Finding the pressure that gives TiNi2RuSi8 (Cmmm) its target mean nearest-neighbour distance

The question for TiNi2RuSi8 (Cmmm) is at which pressure its mean nearest-neighbour distance reaches 2.3342 Å, within 0.0030 Å. We are answering it with PBEsol calculations in VASP 6.6.1. Only 0, 4, 8, 12 and 16 GPa are open to us as settings for the runs.

We started at 4 GPa and got 2.3408 Å.

Our current value is too high, and pressure usually brings the atoms closer together. That tells us which side to search, so the next setting was 8 GPa, giving 2.3254 Å. The search ends without a match. The target of 2.3342 Å falls between the results for 4 GPa and 8 GPa, two neighbouring settings, yet both miss the tolerance. 4 GPa comes closest at 2.3408 Å, and interpolating linearly puts the target at roughly 5.7 GPa.